There are 15 crystals that contain tungsten to choose from. The target is a density of states near the Fermi level of 0.31 states/eV per atom, with a tolerance of 0.02 states/eV per atom. The candidates are calculated one after another with PW91 in SIESTA 5.4.2.

For each candidate, the mean nearest-neighbour distance is already known from earlier work. The table shows these values.

```
candidate    structure  mean nearest-neighbour distance (Å)
Ta2PtW          P4/mmm                                2.809
WMoO5             I4mm                                1.876
TiRuWC          P6_3mc                                2.265
HfWN              P3m1                                2.181
Re7W              Pmmm                                2.758
TiAlWC          P6_3mc                                2.285
WO2             rutile                                1.985
Nb3AlPtW3           R3                                2.612
VWO5              I4mm                                1.822
TiAlW             Fmm2                                2.705
PtWMo2          P4/mmm                                2.801
WSiC2             P3m1                                1.957
ZrW2       cubic Laves                                2.866
WN           NiAs type                                2.199
NbW3              Cmmm                                2.754
```

We use a trend to guide the search. For crystals that contain tungsten, earlier results link a larger mean nearest-neighbour distance to a higher density of states near the Fermi level in most cases.

1. The first candidate is TiAlWC. Its density of states near the Fermi level comes out as 0.44 states/eV per atom.
2. Since the value is too high, the search moves to a smaller mean nearest-neighbour distance. The next candidate is HfWN, with 2.181 Å. It gives 0.32 states/eV per atom.

The target of 0.31 states/eV per atom is met within the tolerance. The search over crystals took two runs.